The task: find the isotropic strain at which Ru (hcp) has a shortest interatomic distance of 2.684 Å, to within 0.005 Å. We compute with PBE in the unnamed code. Only -3, -2.5, -2, -1.5, -1, -0.5, 0, +0.5, +1, +1.5, +2, +2.5 and +3 % are available as settings for the runs.

At 0 %, the first calculation yields 2.661 Å. We know that stretching the lattice lengthens the bonds. With the current value too low, this points to +3 %, which yields 2.740 Å. Through the last two results, a straight line hits the target near +0.87 %. At +1 %, the nearest setting we can use, we get 2.687 Å. With this run the target 2.684 Å is met within the tolerance. The search is complete after three runs.